Calculations with PBE, performed in GPAW 26.7.0, are used to locate the share of F replaced by H at which BaClF (P4/nmm) has a lattice parameter c of 7.347 Å, within 0.002 Å. Within this study, a crystal can be computed at 0, 25, 50, 75 and 100 % only.

Starting at 50 % gives a value of 7.299 Å. Because the value is below the target and its trend is not yet known, the next run is placed at 75 %. It gives 7.298 Å.

The change was in the wrong direction, and the next calculation is placed on the other side, at 25 %. The result is 7.323 Å. The change was in the right sense but too small, and the search proceeds further, to 0 %, where the result is 7.346 Å. The result falls within the tolerance, which concludes the search.

The runs described above are gathered here in a single table, arranged in the order of their execution.

| share replaced (%) | c (Å) |
|---|---|
| 50 | 7.299 |
| 75 | 7.298 |
| 25 | 7.323 |
| 0 | 7.346 |